We want the biaxial strain in the (001) plane at which Sr4P2O (I4/mmm) has a mean nearest-neighbour distance of 2.7162 Å. A tolerance of 0.0009 Å is allowed. The runs use PBE in Quantum ESPRESSO. Only 0, +1.5, +3 and +4.5 % can be used as settings.

We start at +4.5 %. The result is 2.7235 Å. So far the value is too high. Physics helps here: stretching a crystal usually moves its atoms apart. The next run therefore uses +3 % and gives 2.7168 Å. This is within the tolerance. The search ends after two runs.